**Searching films that contain aluminium for a chosen ionisation energy**

Let's find which of 10 films that contain aluminium reaches an ionisation energy of 5.815 eV, within 0.020 eV. The ionisation energy of each candidate comes from HSEsol in VASP, one at a time. The structures weren't relaxed again. They had been relaxed with r2SCAN before.

We can start from what earlier calculations tell us, namely the band gap of each candidate:

<table>
<tr><th>candidate</th><th>crystal structure</th><th>film</th><th>band gap (eV)</th></tr>
<tr><td>Al3As2P(11-20)</td><td>P3m1</td><td>7.9 Å</td><td>1.9</td></tr>
<tr><td>Al3In2P5(11-20)</td><td>R3m</td><td>4.0 Å</td><td>2.8</td></tr>
<tr><td>Al3AsPN(11-20)</td><td>P3m1</td><td>5.5 Å</td><td>1.4</td></tr>
<tr><td>AlGa2In2P5(11-20)</td><td>R3m</td><td>7.9 Å</td><td>2.0</td></tr>
<tr><td>AlIn2As3(100)</td><td>I-4m2</td><td>8.4 Å</td><td>1.7</td></tr>
<tr><td>AlGa4P5(11-20)</td><td>R3m</td><td>7.7 Å</td><td>1.9</td></tr>
<tr><td>AlBN2(11-20)</td><td>P3m1</td><td>7.1 Å</td><td>3.7</td></tr>
<tr><td>Al4InSb4P(100)</td><td>I-4</td><td>14.4 Å</td><td>0.9</td></tr>
<tr><td>AlAs(110)</td><td>zinc blende</td><td>18.1 Å</td><td>1.6</td></tr>
<tr><td>AlInAs2(11-20)</td><td>P3m1</td><td>6.2 Å</td><td>1.5</td></tr>
</table>

Earlier results for films that contain aluminium show that those with a larger band gap mostly have a higher ionisation energy. That gives us a way to choose the next candidate.

So we try AlGa4P5(11-20) first, and the ionisation energy is 5.927 eV. Since that's too high, we look for a smaller band gap. For AlAs(110) the band gap is 1.6 eV, and the result is 5.835 eV. So this crystal is the match, and the search ends after two runs.